Locating the biaxial strain in the (11-20) plane at which Al2Ga3InP3N3 (P31m) attains a given density

Using PET-MAD-S 1.6 in UPET 0.3.1, we determined the biaxial strain in the (11-20) plane required for the density of Al2Ga3InP3N3 (P31m) to equal 4.30 g/cm³ within 0.01 g/cm³. Runs are available at -1.5, 0, +1.5 and +3 % and at no other settings.

We began at 0 %, which yielded 4.48 g/cm³. It is known that stretching a crystal usually lowers its density. With the current value too high, the search moved to +3 %, where the result was 4.30 g/cm³. The result is within the tolerance, and no further runs were needed. In total the search took two runs.